## Finding the biaxial strain in its plane that gives MoSe2 (single layer) a chosen electron affinity

Target: an electron affinity of 3.685 eV for MoSe2 (single layer), within 0.030 eV, reached by adjusting the biaxial strain in its plane. Method: HSE06@PBE, in GPAW 26.7.0. The geometries come from a prior relaxation with r2SCAN, a method other than the one used for the properties. The possible settings for a run are limited to -2, -1, 0, +1 and +2 %, so the answer has to be found among these values.

A first calculation at 0 % returns 3.537 eV. A second run at -2 % is needed, as the value is too low and one point alone cannot show which way to go. It yields 3.353 eV. A straight line through the last two runs reaches the target at about +1.6 %. The nearest available setting is +2 %, which gives 3.853 eV. Assuming a straight-line dependence through the last two runs, the target would be met at about +0.7 %. At +1 %, the nearest available setting, the result is 3.698 eV. The result lies close enough to the target of 3.685 eV, and the search stops after four runs.